We used UPET with PET-OMat-S+D3(BJ) to work out which biaxial strain in the (001) plane gave CsKH2F4 (I422) a mean nearest-neighbour distance of 1.6165 Å, allowing 0.0005 Å either way. Only the settings 0, +0.8, +1.6 and +2.4 % are admissible for the calculations.

Our first try was at +1.6 %, which came out at 1.6130 Å. At this point the value was too low. We knew that stretching a crystal usually moves its atoms apart, so we moved to +2.4 %, which gave 1.6165 Å. This was close enough to 1.6165 Å, so no further runs were needed.